The search looks among 11 crystals of space group R-3m that contain copper for one with a mean nearest-neighbour distance of 2.6068 Å, within 0.0300 Å. Each candidate is calculated in turn with AM05 in SIESTA 5.4.2.

Each candidate's mean atomic mass is known beforehand, as listed below.

| candidate | mean atomic mass (u) |
|---|---|
| YCuO2 | 46 |
| InCuO2 | 53 |
| CuAuO2 | 73 |
| CuPt | 129 |
| AlCuO2 | 31 |
| CuScO2 | 35 |
| AlCu | 45 |
| Cu3AgO2 | 55 |
| NiCu | 61 |
| GaCuO2 | 41 |
| Ba2CuClO2 | 68 |

In crystals of space group R-3m that contain copper, the mean atomic mass and the mean nearest-neighbour distance mostly rise together, as earlier results show. Those with a higher mean atomic mass thus tend to have a larger mean nearest-neighbour distance. This guided the search.

The first calculation, for NiCu, gives 2.4672 Å. This lies below the target. A higher mean atomic mass is needed. CuAuO2 has 73 u and gives 1.8978 Å. Contrary to the rule of thumb, CuAuO2 gives a result further from the target. The mean atomic mass does not account for everything. The search continues. A value below the target calls for a higher mean atomic mass. The choice is CuPt, whose mean atomic mass is 129 u, and its result is 2.6327 Å. This crystal is therefore the one sought.